Question: which of 14 crystals that contain oxygen reaches a density of 5.26 g/cm³, within 0.20 g/cm³? I compute candidates one by one using PBEsol in SIESTA.

Below, I list the known mean atomic mass of every candidate.

```
candidate                  mean atomic mass (u)
Sr2ZnWO6 (Fm-3m)                           52.0
LiGeBO4 (I-4)                              22.1
WSiO5 (I4mm)                               41.7
ZnCoSO (P3m1)                              43.1
ScPb2BiO6 (P4/mmm)                         76.4
Hf3WO8 (P1)                                70.6
BiO2 (fluorite)                            80.3
Hf2SiGeO8 (I-4m2)                          48.8
MgGaInO4 (R3m)                             39.0
BaZrO3 (cubic perovskite)                  55.3
LiAgO (Cmme)                               43.6
ScBiO3 (P4mm)                              60.4
SrSb2O6 (P-31m)                            47.5
WO2 (Pa-3)                                 71.9
```

For crystals that contain oxygen, earlier results show mean atomic mass and density mostly rising together: a higher mean atomic mass usually means a higher density. I pick candidates accordingly.

The first candidate is BiO2, and its density comes out as 9.65 g/cm³. The result is above the target. Next is Sr2ZnWO6, whose mean atomic mass is lower at 52.0 u. It gives 6.91 g/cm³. A linear estimate places the target at about 35.0 u in mean atomic mass. Among the remaining crystals, MgGaInO4 (39.0 u) is nearest. Its result is 5.44 g/cm³. The result is close enough to 5.26 g/cm³. I take this crystal as the answer.